**Which of the crystals that contain oxygen has the minimum direct gap we want**

Which of these 14 crystals that contain oxygen has a minimum direct gap of 4.05 eV, give or take 0.10 eV? We go through them one by one, computing the minimum direct gap with HSE06@PBE in GPAW 26.7.0. Before any of this, the structures had been relaxed with a different method, PBE. The table below gives the mean atomic mass, which we already have for each candidate.

| candidate | mean atomic mass (u) |
|---|---|
| Hf3SnO8 (C2/m) | 65.2 |
| Ba3WO6 (Fm-3m) | 69.2 |
| LuAl3O6 (R-3) | 35.2 |
| NbInPb2O6 (P4/mmm) | 71.8 |
| Zn4GaInO7 (P6_3/mmc) | 42.9 |
| KNO3 (R3m) | 20.2 |
| InBO3 (R-3c) | 34.7 |
| LiAuO (Fddd) | 73.3 |
| TaNbH2O6 (R3) | 37.2 |
| GeO2 (I4/mmm) | 34.9 |
| HfSnPb2O6 (R3m) | 80.8 |
| TaNbAg2O6 (C2/c) | 58.6 |
| Na2TaNbO6 (Pmm2) | 41.6 |
| Li2HfO3 (C2/c) | 40.1 |

Among earlier results for crystals that contain oxygen, those with a higher mean atomic mass mostly have a smaller minimum direct gap, so that is what guides the choice here. We start with KNO3, and its minimum direct gap comes out as 5.08 eV. The value lies above the target. A crystal with a higher mean atomic mass should help, so GeO2 (34.9 u) is next, giving 4.53 eV. A straight line through the last two results puts the target at a mean atomic mass of about 47.7 u. Among the candidates left, Zn4GaInO7 comes nearest with 42.9 u, and it gives 2.67 eV. Drawing a straight line through the last two points, the target should sit near a mean atomic mass of 37.0 u. The closest remaining candidate is TaNbH2O6, at 37.2 u, which gives 4.77 eV. Following a straight line through the last two results lands at a mean atomic mass near 39.2 u. Li2HfO3, at 40.1 u, is the nearest remaining match, and it gives 6.27 eV. For Li2HfO3 the rule of thumb fails, and the result drifts away from the target. So the mean atomic mass isn't everything, and we carry on. We're above the target, so we pick Na2TaNbO6, whose mean atomic mass of 41.6 u is higher. That gives 4.02 eV. That matches the target of 4.05 eV, so this is the crystal the search was after.